The aim is to determine the strain along [111] under uniaxial stress for which CdTe (zinc blende) attains a transverse strain of 0.7 %, within a tolerance of 0.1 %. The calculations are carried out in VASP 6.6.1 with r2SCAN. Calculations are available only at the following settings: -2.4, -1.2, +1.2 and +2.4 %.

The initial setting is +1.2 %, and the corresponding result is -0.3 %.

So far the result is too low. It is known that a crystal that is stretched in one direction usually shrinks across it. The search therefore moves to -1.2 %, which yields 0.4 %.

A linear estimate based on the last two results places the target near -2.2 %. The closest setting that can be used is -2.4 %, and it yields 0.7 %.

This lies within the tolerance around the target of 0.7 %, and the search ends after three runs.